**Searching crystals of three elements for a given effective hole mass**

Question: which of 17 crystals of three elements has an effective hole mass of 1.53 mₑ, within 0.09 mₑ? We calculate the effective hole mass with PBE in VASP 6.6.1, one candidate at a time. Before these calculations, the structures had been relaxed with PBEsol.

For every candidate, the band gap is available from earlier calculations. They are listed below.

```
candidate	band gap (eV)
LaNbO4 (Cmmm)	2.002
MgPbF4 (P4/mmm)	3.757
Li4HN (I4_1/a)	1.996
La4Y2O9 (R3)	4.031
Sc2InN3 (P-3m1)	1.020
SiGe5N8 (R-3m)	2.221
Zr3Si3N8 (R3)	2.499
MgTiO3 (C2/m)	2.843
Ga6PN5 (P31m)	1.365
SiCO4 (P2)	6.543
MgCd2Se3 (P3m1)	1.083
Sr4Sb2O (I4/mmm)	0.902
Sr3P2O8 (R-3m)	5.742
Ge5Te4S (Cm)	0.458
YScO3 (P3m1)	3.693
GeSiC2 (P3m1)	2.315
SrSnS3 (Pnma)	0.754
```

The choice is guided by earlier results for crystals of three elements, in which a larger band gap mostly meant a larger effective hole mass.

The first crystal calculated is Sc2InN3. Result: 0.40 mₑ. Too low, so we go to a larger band gap: MgTiO3 (2.843 eV), which gives 2.21 mₑ. Join the last two results with a straight line and the target falls at a band gap near 2.158 eV. We take SiGe5N8, with 2.221 eV, and get 0.78 mₑ. A linear estimate puts the required band gap at about 2.547 eV. Among the remaining crystals Zr3Si3N8, at 2.499 eV, is nearest. Its result is 1.54 mₑ. That settles it. This crystal is the one looked for.